A maximum zone-centre phonon frequency without LO shift of 271.82 cm⁻¹, within 10.00 cm⁻¹, is to be found among 11 crystals of space group P-6m2. Calculations with optB88-vdW in CP2K are carried out for one candidate at a time.

From earlier calculations, the volume per atom is known for each of the candidates. The table below gives these values.

```
candidate  volume per atom (Å³)
InPbAsI2                 43.303
NbMoN2                   10.725
MoSnS4                   20.580
WMoTe4                   27.263
TaSnS4                   21.330
ZrWTe2S2                 23.480
WSn3Te8                  31.970
WMoS4                    18.266
WMoSe4                   21.525
HfVN2                    10.186
GaInS2                   24.728
```

Earlier results for crystals of space group P-6m2 show that those with a larger volume per atom mostly have a lower maximum zone-centre phonon frequency without LO shift. This is used to guide the choice of candidates.

The calculation is first performed for MoSnS4, yielding a maximum zone-centre phonon frequency without LO shift of 408.83 cm⁻¹. This result is too high, so a crystal with a larger volume per atom is taken next: WSn3Te8, with a volume per atom of 31.970 Å³. It gives 174.22 cm⁻¹. A straight line through the last two results places the target at a volume per atom of about 27.232 Å³. Of the candidates left, WMoTe4 comes nearest, with 27.263 Å³, and it gives 272.29 cm⁻¹. Since this value lies within the tolerance, the crystal is identified as the one that was sought, three runs having been made in all.